## Finding the strain along [0001] under uniaxial stress that gives Li2TaNbO6 (R-3) a chosen minimum direct gap

We want the strain along [0001] under uniaxial stress at which Li2TaNbO6 (R-3) has a minimum direct gap of 3.010 eV, give or take 0.006 eV, and find it with PBE in GPAW. Structures were not relaxed in these runs but taken from a prior relaxation with PBEsol. The set of possible runs is fixed: -3.6, -2.4, -1.2 and 0 %.

The first run, at 0 %, gives 3.026 eV. The first run used the setting at one end of the range, and its value came out too high. That leaves only the settings on one side, so -2.4 % is tried next. It gives 2.991 eV. A straight line through the last two runs reaches the target at about -1.1 %. The nearest available setting is -1.2 %, which gives 3.009 eV. This meets the target of 3.010 eV within the tolerance, so no further runs are needed.